# Minimum direct gap of CdTe (zinc blende) as a function of shear strain between [001] and [110]

At which shear strain between [001] and [110] does CdTe (zinc blende) reach a minimum direct gap of 0.574 eV, within 0.008 eV? This is determined by calculations with PBEsol in GPAW 26.7.0. The calculations use structures previously relaxed with HSE06. The data set contains runs at 0, +1.5, +3 and +4.5 % and at no other settings.

The search starts at 0 %, which gives 0.588 eV. +3 % is run second. The first run used an extreme setting and gave too high a value, which leaves only settings on one side. The value for +3 % is 0.513 eV. Since the target is bracketed by 0 % and +3 %, +1.5 % is tried next. It gives 0.550 eV. Result: no setting within the tolerance. Neighbouring settings 0 % and +1.5 % give values on either side of 0.574 eV. The nearer one is 0 %, at 0.588 eV. Interpolating linearly, 0.574 eV would be reached at about +0.6 %.